# A survey of crystals that contain hafnium in search of a wanted minimum direct gap

The question here is which of 9 crystals that contain hafnium has a minimum direct gap of 3.5 eV, within 0.1 eV. The minimum direct gap is calculated with revPBE in the unnamed plane-wave code, one candidate at a time. For each candidate the volume per atom is already known from earlier calculations. These values are collected below.

| candidate | structure | volume per atom (Å³) |
|---|---|---|
| HfO2 | P4_2/nmc | 11.64 |
| Zr3HfO8 | P-4m2 | 11.75 |
| Zr3HfS8 | P-4m2 | 21.16 |
| HfGe5N8 | Pm | 13.70 |
| HfO2 | rutile | 13.05 |
| HfO2 | fluorite | 11.21 |
| KLaHf2O6 | P4/mmm | 14.40 |
| KLaHf2S6 | P4/mmm | 24.97 |
| HfO2 | Pbca | 12.01 |

Earlier results for crystals that contain hafnium show that those with a larger volume per atom mostly have a smaller minimum direct gap. This guides the choice of the next candidate.

Starting with Zr3HfO8, we obtain 4.1 eV.

The value lies above the target, so the next candidate should have a larger volume per atom. We choose HfO2 (rutile) (13.05 Å³) and obtain 3.9 eV.

Following a straight line through the previous two results leads to a volume per atom of about 15.65 Å³, so the next candidate is KLaHf2O6, at 14.40 Å³. It gives 3.5 eV.

It matches the target of 3.5 eV, and the search stops with this crystal.